At which share of Te replaced by Se does the lattice parameter a of Zn4Cd2Te3S3 (Cm) come to 13.8427 Å, within 0.0200 Å? r2SCAN calculations in the unnamed plane-wave code were used to find out. The calculations could be set up at 0, 33.3, 66.7 and 100 % and at no other settings.

Run one was done at 100 % and gave 13.3516 Å. The search started from an end setting, where the value was found to be too low. This left settings on one side only. 33.3 % followed and yielded 13.7254 Å. A linear estimate from the last two results put the target at about 12 %. The run was made at 0 %, the closest setting, and gave 13.8494 Å. That value lay within the tolerance, and the search was closed.

All runs from the steps above were collected in the table below, earliest first.

| share replaced (%) | a (Å) |
|---|---|
| 100 | 13.3516 |
| 33.3 | 13.7254 |
| 0 | 13.8494 |